Which strain along [1-100] under uniaxial stress gives SrGa2 (P6/mmm) a density of 4.938 g/cm³? A deviation of up to 0.010 g/cm³ is accepted. The density is calculated with r2SCAN in GPAW. The choice of setting is limited to -4.5, -3, -1.5 and 0 %.

A first calculation at -3 % gives 4.967 g/cm³. So far the result is too high. We know that stretching a crystal usually lowers its density. That points to -1.5 %, which gives 4.915 g/cm³. Between -3 % and -1.5 % there is no further setting to try. Their results enclose 4.938 g/cm³ but lie outside the tolerance. -1.5 % comes closest, with 4.915 g/cm³. Interpolating gives roughly -2.2 %.